At which pressure does the density of AlB7N8 (P-6m2) reach 2.34 g/cm³, within 0.01 g/cm³? This was determined by PET-OMAD-S+D3(BJ) calculations in UPET. Results can be obtained at 0, 1, 2 and 3 GPa, but not at intermediate or further settings.

The value obtained at 0 GPa, the starting point, is 2.26 g/cm³. The result up to this point is too low. Given that pressure raises the density, the setting 1 GPa is taken next, and it gives 2.34 g/cm³. This result is close enough to the target, within the stated tolerance, and the search ends at this point.